Setting biaxial strain in the (001) plane for a target volume per atom in GeSnSeS (Pm)

The question is at which biaxial strain in the (001) plane the volume per atom of GeSnSeS (Pm) reaches 25.3 Å³, within 0.1 Å³. Calculations with r2SCAN+rVV10 in the unnamed plane-wave code answer it. The permitted settings are -1.5, 0, +1.5 and +3 %. Runs at other settings are not possible.

At 0 % the result is 24.3 Å³. The result up to now is too low. The relevant fact is that stretching a crystal usually gives it more volume. This points toward +1.5 %. At +1.5 % the value is 24.9 Å³. Drawing a straight line through the last two results gives about +2.5 %. The closest setting available is +3 %. It yields 25.3 Å³. The result matches the target of 25.3 Å³ within the tolerance. The search stops after three runs.